The question was which of 8 crystals that contain magnesium has a minimum direct gap of 3.747 eV, within 0.060 eV. The minimum direct gap had to be calculated with revPBE in Quantum ESPRESSO 7.5 for one candidate at a time.

As a starting point, here are the mean nearest-neighbour distances of the candidates from earlier calculations.

| candidate | mean nearest-neighbour distance (Å) |
|---|---|
| Mg2SeS (P3m1) | 2.5175 |
| CaMgS2 (R-3m) | 2.7222 |
| MgSiN2 (Pna2_1) | 1.8412 |
| BaMgS2 (R-3m) | 2.8642 |
| MgSiN2 (R-3m) | 2.0046 |
| MgSiN2 (I-42d) | 1.8553 |
| MgS (zinc blende) | 2.4844 |
| SrMgS2 (R-3m) | 2.7895 |

For crystals that contain magnesium, earlier results indicate that the minimum direct gap is mostly smaller where the mean nearest-neighbour distance is larger. The choice of candidates followed this.

1. The first candidate was BaMgS2, for which the minimum direct gap came out as 2.680 eV.
2. As the value was too low, I moved to MgS, whose mean nearest-neighbour distance of 2.4844 Å is smaller. It gave 3.434 eV.
3. That is too low, so I took a crystal with a smaller mean nearest-neighbour distance next: MgSiN2 (I-42d), with a mean nearest-neighbour distance of 1.8553 Å. It gave 3.783 eV.

The search can stop here, as this crystal matches the target value, 3.747 eV.